At which pressure does the lattice parameter c of SiPbC2 (Pmm2) reach 7.4200 Å, within 0.0080 Å? Calculations with rev-vdW-DF2 in VASP answer this. Only the settings 0, 0.5, 1, 1.5 and 2 GPa are available for runs.

First, a run at 0 GPa. It gives 7.4741 Å.

A value that is too high calls for a change of setting. Since pressure usually shortens the lattice parameters, the change went toward 1 GPa. This gave 7.3795 Å.

The last two runs suggest, on a straight line, about 0.57 GPa. So the next run is at 0.5 GPa, the nearest setting. It gives 7.4247 Å.

This is close enough to the target of 7.4200 Å. The search stops here.